At which thickness of a film with (100) faces does the surface energy of WO2 (rutile) reach 1.828 J/m², within 0.005 J/m²? Calculations with PBEsol in Quantum ESPRESSO are used to find out. For this, the options are 5, 7.4, 9.9 and 12.4 Å, with nothing outside that list.

The first run, at 5 Å, gives 1.989 J/m². Run one used an extreme setting, and its value was too high. That leaves settings on one side only, and 7.4 Å comes next, giving 1.861 J/m². The result moved toward the target without reaching it, so 9.9 Å comes next. It gives 1.830 J/m². Close enough to 1.828 J/m², so no further runs are needed.